Crystal selection by longitudinal speed of sound among crystals that contain germanium

Objective: identify which of 10 crystals that contain germanium has a longitudinal speed of sound of 6.44 km/s, within 0.10 km/s. The longitudinal speed of sound is calculated for one candidate at a time with PET-MAD-S 1.6 in UPET 0.3.1. For each candidate, the mean nearest-neighbour distance from earlier calculations is as follows.

```
candidate      structure  mean nearest-neighbour distance (Å)
GeSnBi2Sb2Te8       C2/m                                3.023
BaGe6N8             Imm2                                1.888
Si5Ge4PbC2            Cm                                2.135
CdGeCS              Pmm2                                2.123
Si4Ge4PbC            R3m                                2.300
ZnGeAs2            I-42d                                2.448
TiNbGeC              R3m                                2.298
SiGeO4              Cmmm                                1.804
ThGeSe            I4/mmm                                2.993
TlAgGeF6           F-43m                                2.009
```

The choice is guided by earlier results for crystals that contain germanium: in these, the longitudinal speed of sound is mostly lower where the mean nearest-neighbour distance is larger.

Starting with TlAgGeF6, the calculation yields a longitudinal speed of sound of 3.40 km/s. Below target. Selecting a smaller mean nearest-neighbour distance: SiGeO4, mean nearest-neighbour distance 1.804 Å, result 9.75 km/s. Assuming a linear relation between the last two points gives 1.911 Å. The remaining candidate closest to this in mean nearest-neighbour distance is BaGe6N8 (1.888 Å). Its value is 6.38 km/s. This is the crystal that was looked for. No further candidates are examined.